**Screening of crystals that contain gallium for a target transverse speed of sound**

A transverse speed of sound of 3.42 km/s, within 0.10 km/s, is sought among 13 crystals that contain gallium. For this purpose, the candidates are calculated individually with UPET at the PET-OMAD-S level.

Known values of the mean atomic mass are collected for every candidate in the table below.

```
candidate,structure,mean atomic mass (u)
Ga3AlAs4,P-43m,66.98
Ga4SbN3,P-43m,55.33
Ga4SbAs3,P-43m,78.18
AlGa3Ir4,Im-3m,125.63
Ga3Sb2P5,R3m,60.76
AlGaAsP,Pm,50.65
Al3Ga2B3N8,Pm,22.80
Al5GaPN5,P3m1,25.47
Al3Ga3InN7,Cm,35.93
GaN,P4_2/mnm,41.87
Ga2InAs3,I-4m2,79.84
Ga3InSb3As,P3m1,95.52
GaInN2,Pmc2_1,53.14
```

Earlier results for crystals that contain gallium show that those with a higher mean atomic mass mostly have a lower transverse speed of sound. This was used to guide the choice of candidates. The search is started with Ga3InSb3As, which gives 2.03 km/s. A crystal with a lower mean atomic mass is required because the result lies below the target. Ga4SbN3, with a mean atomic mass of 55.33 u, is calculated next and gives 3.07 km/s. Assuming a linear relation between the last two points, the target corresponds to a mean atomic mass of roughly 41.80 u. Among the candidates left, GaN is closest at 41.87 u, and it yields 3.78 km/s. A straight line through the last two results places the target at a mean atomic mass of about 48.69 u. Of the remaining candidates, AlGaAsP (50.65 u) comes closest and gives 3.19 km/s. The search for a crystal with 3.42 km/s was ended after four runs. The results indicate that such a crystal should have a mean atomic mass between 41.87 u and 50.65 u, yet the untried candidates all lie outside this range. The closest result is that of AlGaAsP, 3.19 km/s.